A band gap of 2.7 eV, within 0.1 eV, is the target for a search among 15 crystals of 5 elements. The calculations use PBEsol in VASP, one candidate after another.

Known values of the mean atomic mass for all candidates:

<table>
<tr><th>candidate</th><th>structure</th><th>mean atomic mass (u)</th></tr>
<tr><td>Ga4In4BiSb3As4</td><td>R3m</td><td>100.8</td></tr>
<tr><td>NbW4MoSi8Ge4</td><td>Amm2</td><td>80.0</td></tr>
<tr><td>Al4Cu4Te3SeS4</td><td>P1</td><td>59.5</td></tr>
<tr><td>Co3Ni3Sn4TeS3</td><td>Cm</td><td>75.1</td></tr>
<tr><td>ZrCdAu6Se4S2</td><td>P1</td><td>126.1</td></tr>
<tr><td>Zn3Cd3Te4SeS</td><td>P1</td><td>96.2</td></tr>
<tr><td>Y2ScAl8InN12</td><td>Cm</td><td>30.1</td></tr>
<tr><td>Rb2Ti2Au2PN3</td><td>Fmm2</td><td>73.4</td></tr>
<tr><td>Zn3CdTeSeS2</td><td>Cm</td><td>72.4</td></tr>
<tr><td>Na2SiSnCO7</td><td>P2_1/m</td><td>26.4</td></tr>
<tr><td>YScIn4As5N</td><td>P3m1</td><td>81.8</td></tr>
<tr><td>BaCaWMoO8</td><td>I-4</td><td>48.8</td></tr>
<tr><td>AlGaIn2SbAs3</td><td>Cm</td><td>84.1</td></tr>
<tr><td>K4AgAuSbAs</td><td>Cm</td><td>82.2</td></tr>
<tr><td>NiPd3Pt2Si2Ge</td><td>Pm</td><td>99.7</td></tr>
</table>

For crystals of 5 elements, earlier results link a higher mean atomic mass to a smaller band gap in most cases. The choice of the next candidate follows this trend.

1. For the first candidate, NbW4MoSi8Ge4, the band gap comes out as 0.0 eV.
2. The result is too low. A crystal with a lower mean atomic mass follows, Na2SiSnCO7 at 26.4 u, and gives 3.2 eV.
3. A straight line through the two latest results gives about 34.8 u for the mean atomic mass. The nearest candidate left, Y2ScAl8InN12 at 30.1 u, gives 2.7 eV.

Its result meets the target of 2.7 eV within the tolerance, and the search among the crystals ends.